In this example, the question is which of 9 crystals with the spinel structure has a minimum direct gap of 5.44 eV, within 0.10 eV. We calculate the minimum direct gap for one candidate at a time, using LDA in VASP.

Earlier calculations give the formation energy of each candidate, listed in the table below.

| candidate | formation energy (eV/atom) |
|---|---|
| ZnIn2O4 | -1.849 |
| MgRh2O4 | -1.618 |
| Sc2ZnO4 | -3.286 |
| Sc2CdS4 | -1.687 |
| MgAl2O4 | -3.418 |
| MnCo2O4 | -1.495 |
| CaCo2O4 | -1.940 |
| ZnGa2O4 | -2.161 |
| ZnAl2O4 | -3.049 |

Earlier results for crystals with the spinel structure show that those with a higher formation energy mostly have a smaller minimum direct gap. We can use this to guide the choice.

As a first try, ZnGa2O4 gives 2.94 eV. This is too low, so a crystal with a lower formation energy is taken next: Sc2ZnO4, with -3.286 eV/atom. It gives 2.97 eV. Because the result is too low, we choose MgAl2O4, whose formation energy of -3.418 eV/atom is lower. Its result is 5.50 eV. This is the crystal we were looking for, so the search is finished.